For La2ZnNiSb4 (P-4m2), at which pressure does the lattice parameter c come to 10.17 Å within 0.02 Å? This is settled by MACE-MPA-0 calculations in MACE. We can run at 0, 2, 4 and 8 GPa and at no other settings.

We begin at 0 GPa, which gives 10.32 Å. 4 GPa was chosen next because pressure usually shortens the lattice parameters and the last value was too high. It comes out at 10.06 Å.

By a linear estimate the target sits at about 2.3 GPa, so the next run is at the nearest available setting, 2 GPa. Result: 10.17 Å. Inside the tolerance, so no further runs are needed. Three runs in all.